My aim was a crystal with a band gap of 1.19 eV, within 0.10 eV, chosen from 14 crystals of 5 elements. I calculated each candidate's band gap in turn with PBEsol in Quantum ESPRESSO 7.5. I used crystal structures that had already been relaxed with PBE.

The mean atomic mass is already known for all candidates, as listed here:

```
candidate      structure  mean atomic mass (u)
TaWMo2Si4Ge4        Imm2                  80.0
ZnCdSnPb2Se5          Cm                 110.6
ZrHfTiGeO8            P2                  43.2
Co2Ni4PtIrSi8         Pm                  60.3
ZrHfSiGeO8         I-4m2                  41.5
YSc2AlGa2N6         Pmm2                  35.8
BaSrReSnO6          P3m1                  62.6
Y3AlGa3InN8           Pm                  45.6
CsKAgSbCl6         F-43m                  61.4
ScAlGaInN4            P1                  39.1
Ge3SnTe2SeS           Pm                  87.9
Ga4In6SbAs3P6         Pm                  75.0
BaLiLaHf3O9         P3m1                  64.2
Li2TaNbGe2O10     P2_1/m                  37.1
```

To pick the next candidate, I leaned on a pattern seen in earlier results for crystals of 5 elements: where the mean atomic mass is higher, the band gap is mostly smaller.

I started with Ga4In6SbAs3P6, which gives 0.00 eV.

Since the value is too low, I chose CsKAgSbCl6, with a mean atomic mass of 61.4 u, which is lower. The result is 1.25 eV.

This crystal fits the target of 1.19 eV, and I stopped there after two runs.